At which share of Sc replaced by Al does the band gap of Sc5GaN6 (C2/m) reach 2.0 eV? A deviation of 0.2 eV is allowed. The runs use PBEsol in VASP 6.6.1. The settings at which a calculation may be performed are restricted to 0, 20, 60, 80 and 100 %.

A first calculation at 20 % gives 0.5 eV. Too low so far. One point cannot show the trend. The next run is at 0 %, and it gives 0.2 eV. That step was in the wrong direction. So 60 %, on the other side, is next. It gives 1.4 eV.

The result came closer to the target. The next run moves further, to 80 %. It yields 2.1 eV. This is within the tolerance. The search ends here. Exactly 2.0 eV lies at about 77.1 %. This follows from interpolating between the runs.